The longitudinal speed of sound of TiRe (CsCl type) should come to 5.22 km/s, within 0.09 km/s. The question is which share of Re replaced by Fe achieves this, and PBEsol calculations in VASP settle it. The calculations could be run only at 0, 25, 50, 75 and 100 %.

The first run, at 100 %, gives 7.06 km/s. Starting at one end of the range gave a value above the target. The search can now only go in one direction. It continues with 50 %. The result there is 5.92 km/s.

The last two runs define a straight line. It hits the target at roughly 19 %. At 25 %, the nearest setting, the value is 5.59 km/s. The value moved toward the target but did not reach it. The next run, at 0 %, goes further. It gives 5.26 km/s. The value falls within the tolerance. With four runs, the search is complete.